Pressure as a control of the lattice parameter a in ZrHfSnO6 (P3m1)

At which pressure does the lattice parameter a of ZrHfSnO6 (P3m1) come to 3.55 Å, within 0.01 Å? We answer this with PBE calculations in Quantum ESPRESSO. Calculations are available only at 0, 5, 10 and 15 GPa.

Starting at 10 GPa, we obtain 3.53 Å.

The value so far is too low. Since pressure usually shortens the lattice parameters, the next run used 5 GPa, which gave 3.55 Å.

The result meets the target of 3.55 Å within the tolerance, ending the search after two runs.